# Finding the biaxial strain in the (0001) plane that gives NbW3S8 (P-6m2) a chosen mean nearest-neighbour distance

Using PBE+D3(BJ) in GPAW 26.7.0, we will search for the biaxial strain in the (0001) plane at which the mean nearest-neighbour distance of NbW3S8 (P-6m2) comes to 2.436 Å, allowing a deviation of 0.002 Å. Before you choose, check which settings are available. The calculations exist only for -1.5, 0, +1.5 and +3 %.

To begin, a run at +1.5 % yields 2.431 Å. So far the value is too low. Since stretching a crystal usually moves its atoms apart, the next setting should lie on the side this points to, so we try +3 %. It gives 2.442 Å. Since +1.5 % and +3 % are neighbouring settings and their results lie on opposite sides of 2.436 Å, there is nothing in between to try, and neither result is within the tolerance. The best we can report is +1.5 %, with 2.431 Å. Linear interpolation between the two gives about +2.2 % as the point where the target would be reached.